Among 13 single layers that contain bromine, the aim was a band gap of 3.18 eV to within 0.10 eV. Each candidate was calculated in turn with PBE in CP2K. From earlier calculations, the candidates had the following values of mean nearest-neighbour distance:

```
candidate     mean nearest-neighbour distance (Å)
TaSbBr                                     2.7616
Y2C2IBr                                    2.2181
Ge2BrN                                     2.1630
SrCaCd2Br8                                 2.8643
Hf2IBrN2                                   2.4147
Cd4I3Br3Cl2                                2.8214
ZrPbPBr                                    2.6995
Sr3CaCd4Br16                               2.8692
TiMnBr2O2                                  2.1888
SrIBr                                      3.1765
Ti4BrN4Cl3                                 2.1712
TiNiBr2O2                                  2.1588
TaAsBr                                     2.6243
```

Among single layers that contain bromine, earlier results had shown that the band gap was mostly larger where the mean nearest-neighbour distance was larger. We used this to pick candidates.

The band gap of Ti4BrN4Cl3, the first candidate, was 0.61 eV. Too low: the next choice was TaSbBr, whose mean nearest-neighbour distance was larger at 2.7616 Å. The result was 0.00 eV. Contrary to the rule of thumb, TaSbBr took the result further from the target. The mean nearest-neighbour distance alone did not decide the outcome, and we continued. To bring the value up, we picked Sr3CaCd4Br16, with a larger mean nearest-neighbour distance of 2.8692 Å, and obtained 3.19 eV. It met the target of 3.18 eV, so no further crystals were examined.